### Screening of films with (110) faces that contain arsenic for a chosen work function

To find which of 11 films with (110) faces that contain arsenic has a work function of 5.484 eV within 0.020 eV, I calculated the candidates one by one using VASP 6.6.1 at the PBE level. Earlier calculations provide the following values of the mean nearest-neighbour distance for the candidates.

```
candidate      crystal structure                    film  mean nearest-neighbour distance (Å)
Al5As3N2(110)                  –  10 Å, N at the surface                               2.1748
LaAs(110)              rock salt                  10.9 Å                               3.0161
TaAs2(110)                  C2/m                   9.5 Å                               2.6188
In5As3N2(110)                  –  11 Å, N at the surface                               2.4010
AlBAs2(110)                 C2/m                   7.0 Å                               2.0695
Ga5As3N2(110)                  –  10 Å, N at the surface                               2.2124
BAs(110)             zinc blende                   5.1 Å                               2.0552
In3As2N(110)                   –  13 Å, N at the surface                               2.4339
MoAs(110)                   Pnma                   8.9 Å                               2.4845
Ga2AsP(110)                 C2/m                   7.6 Å                               2.3787
MoAsP(110)                Cmc2_1                  12.4 Å                               2.3773
```

The choice was guided by earlier results for films with (110) faces that contain arsenic, in which a larger mean nearest-neighbour distance mostly came with a smaller work function.

I began with Ga2AsP(110), which gave 5.088 eV. This is too low, so I turned to a crystal with a smaller mean nearest-neighbour distance: Al5As3N2(110), whose mean nearest-neighbour distance is 2.1748 Å. It gave 4.692 eV. Al5As3N2(110) did not follow the expected trend, and its result lies further from the target. Factors other than the mean nearest-neighbour distance evidently play a part. As the result was below the target, the next candidate needed a smaller mean nearest-neighbour distance. BAs(110), with 2.0552 Å, gave 5.495 eV. With this result inside the tolerance, this crystal is the one sought, found after three runs.